To see where the volume per atom of InN (wurtzite) comes to 15.421 Å³ within 0.020 Å³, I varied the biaxial strain in the (0001) plane and calculated each case with PBEsol in GPAW. Of all the settings, only -0.75, 0, +0.75 and +1.5 % are open to me for runs.

My first run, at +0.75 %, gave 15.547 Å³. The value so far was too high. Since stretching a crystal usually gives it more volume, I knew which side to go to, and the next run at 0 % gave 15.411 Å³. That falls within the tolerance, so I did not need further runs. It took two runs in all. From an interpolation between the runs, I'd put the point of exactly 15.421 Å³ at roughly +0.055 %.